For MnNiPdPt (Pmmm) we are looking for the pressure that gives a maximum atomic spin moment of 4.070 μB, with a tolerance of 0.010 μB. The calculations use PBE in CP2K. The list of possible settings is short: 0, 4, 8 and 16 GPa. Nothing outside that list can be run.

A first run at 0 GPa gives 4.124 μB.

Since the first run sat at one end of the range and its value was already too high, there is only one direction left to go. So we move to 4 GPa, which gives 4.069 μB. This is close enough to 4.070 μB, and we can stop after two runs.